### Finding the pressure that gives GeSe2 (I-42d) a chosen mean nearest-neighbour distance

Our task is to find the pressure that brings the mean nearest-neighbour distance of GeSe2 (I-42d) to 2.350 Å, within 0.002 Å. Each trial is a calculation with r2SCAN, run in the unnamed code. Not every setting can be computed. The runs are limited to 0, 2, 4, 6 and 8 GPa.

At 0 GPa, the starting point, the value comes out as 2.372 Å.

Here the result is too high. Since pressure usually brings the atoms closer together, we can tell where to look rather than guess. The next run uses 4 GPa, and it yields 2.350 Å.

The run at 4 GPa gives 2.350 Å, which is close enough to 2.350 Å. The search ends after two runs.